## Share of Na replaced by Ag as a control on the density of NaAlO2 (R-3m)

Using PBEsol in VASP 6.6.1, we searched for the share of Na replaced by Ag giving a density of 5.7 g/cm³ for NaAlO2 (R-3m), to within 0.2 g/cm³. The available runs covered 0, 33.3, 66.7 and 100 % and no other settings.

Starting at 100 %, we obtained 6.7 g/cm³. With the first run at one end of the range and its value too high, the remaining settings all lay on one side. We ran 33.3 % next and obtained 4.6 g/cm³. From a straight line through the last two points, the target lay at about 68 %. The run at 66.7 %, the nearest setting, gave 5.7 g/cm³. That result lay close enough to the target of 5.7 g/cm³, so no further runs were made.